The aim is to find the biaxial strain in the (100) plane at which the volume per atom of V12AlSn3 (Pmmm) reaches 14.910 Å³, within 0.020 Å³. This is determined by calculations with r2SCAN in VASP. Calculations are available only at the following settings: 0, +0.75, +1.5 and +2.25 %.

At 0 %, the starting point, the calculation returns 14.735 Å³.

The present value is too low. As stretching a crystal usually gives it more volume, the appropriate next setting is +1.5 %. The calculation at this setting gives 14.922 Å³.

The result matches the target within the tolerance, and the workflow stops after two runs.

From the runs on either side, the setting that gives exactly 14.910 Å³ is estimated by interpolation to be about +1.404 %.